## Crystals of three elements: locating a crystal by its band gap

Question: which of 11 crystals of three elements has a band gap of 5.113 eV, within 0.200 eV? Band gap was calculated one candidate at a time with PBE0@PBE in GPAW. The input structures are PBE-relaxed.

Known beforehand for each candidate is its mean atomic mass:

| candidate | mean atomic mass (u) |
|---|---|
| YAlO3 (C2/m) | 32.8 |
| NaBF4 (Cmcm) | 18.3 |
| HfSnO4 (Cmmm) | 60.2 |
| CsSrCl3 (P1) | 65.4 |
| SnSiO3 (cubic perovskite) | 39.0 |
| ZrGeO4 (I4_1/a) | 38.0 |
| ZnCdTe2 (R3m) | 108.2 |
| Cs2CdCl4 (I4/mmm) | 74.3 |
| CaCO3 (R-3c) | 20.0 |
| SrHfO3 (Cmcm) | 62.8 |
| Al5SbP4 (Imm2) | 38.1 |

Among crystals of three elements, a higher mean atomic mass has mostly gone with a smaller band gap in earlier results, so the search uses that. I started with NaBF4. Result: 10.809 eV. Too high. Moving to a higher mean atomic mass, I ran Cs2CdCl4 (mean atomic mass 74.3 u) and got 5.124 eV. This crystal meets the target within the tolerance. Total: two runs.